Choosing the biaxial strain in the (100) plane for a wanted electron mean free path at 300 K of NiB (Cmcm)

The electron mean free path at 300 K of NiB (Cmcm) should come to 12.7 nm, within 0.1 nm. Runs with PBEsol in the unnamed plane-wave code search for the biaxial strain in the (100) plane that gives it. Settings are limited to -2.4, -1.6, -0.8 and 0 %.

First run at -2.4 %: 13.6 nm. Because the first run already sits at the end of the available range and its result is too high, the search continues on the one remaining side with -1.6 %, which yields 13.5 nm.

The last step went the right way but not far enough, so the next run goes further, to 0 %: 11.7 nm. A straight line through the last two runs reaches the target at about -0.89 %. The nearest available setting, -0.8 %, gives 12.7 nm. With this result inside the tolerance, the search is complete.